# Finding the biaxial strain in the (001) plane that gives ErNbO4 (I-4m2) a chosen in-plane stress

The biaxial strain in the (001) plane is varied for ErNbO4 (I-4m2). The aim is an in-plane stress of −2.9 GPa, with a tolerance of 0.5 GPa. The unnamed code computes each run with PBEsol. We can run the calculation at -2, -1, +1 and +2 %, and at no other setting.

At +1 %, the first run yields 2.6 GPa. The value so far is too high. We know that more stretching needs more tensile stress. The next setting is therefore −1 %. It gives −2.6 GPa. The target of −2.9 GPa is met within the tolerance. The search stops here.